# Finding a wanted Young's modulus among crystals of four elements

The task is to find which of 11 crystals of four elements has a Young's modulus of 50.61 GPa, within 1.00 GPa. The Young's modulus is calculated for one candidate at a time, with Stillinger-Weber in LAMMPS. Earlier calculations give the mean nearest-neighbour distance of each candidate. The table lists them.

```
candidate          mean nearest-neighbour distance (Å)
Zn3Cd5Se7S (R3m)                                2.5164
Zn3Hg2Se2S3 (R3m)                               2.4157
Zn4Cd2Te3S3 (Cm)                                2.4743
ZnCd2Te2Se (Imm2)                               2.6523
Zn2Cd4Te3Se3 (Cm)                               2.5766
ZnCdHgSe3 (Imm2)                                2.5469
Hg4TeSeS2 (Cm)                                  2.5806
Cd10Te3Se5S2 (Pm)                               2.6157
Zn2CdHgTe4 (P3m1)                               2.6794
Zn5Te2Se2S (Cm)                                 2.4633
ZnHgSeS (Pmm2)                                  2.4448
```

Among crystals of four elements, a larger mean nearest-neighbour distance mostly goes with a lower Young's modulus. Earlier results show this. The choice of candidate follows from it.

The opening candidate is ZnCd2Te2Se, with a result of 60.93 GPa. Too high. The next pick is Zn2CdHgTe4, whose mean nearest-neighbour distance is larger, at 2.6794 Å. The result is 49.67 GPa. That is the crystal looked for. No further candidates are needed.